Here we want to know what biaxial strain in the (0001) plane brings the volume per atom of Ni3SO6 (R3) to 9.462 Å³, within a tolerance of 0.010 Å³. Each step is a calculation with MACE-MPA-0 using MACE 0.3.16. For this question, the allowed settings are -0.75, 0, +0.75 and +1.5 %. A run at any other setting is not possible.

Our first try is at 0 %, and it gives 9.381 Å³.

So far the value is too low. Since stretching a crystal usually gives it more volume, the next setting should lie on the side this points to, so we try +0.75 %. It gives 9.466 Å³.

This result is close enough to the target of 9.462 Å³, and the search stops here after two runs.

By interpolating between the runs, we estimate that exactly 9.462 Å³ is reached at about +0.715 %.